**Finding the right share of N replaced by C for the lattice parameter a of ZrN (rock salt)**

Our aim was to tune the share of N replaced by C until the lattice parameter a of ZrN (rock salt) came within 0.01 Å of 4.62 Å. All runs were done in Quantum ESPRESSO with PW91. The runs were limited to 0, 25, 50, 75 and 100 %, so no other settings were available to us.

The first run, at 50 %, gives 4.65 Å.

The result is too high. With only one point the direction is unclear, so we checked 75 % as well: 4.68 Å.

Drawing a straight line through the last two results puts the target near 25 %, so we ran the closest available setting, 25 %, and got 4.62 Å.

That lies within the tolerance of the target, so no more runs are needed.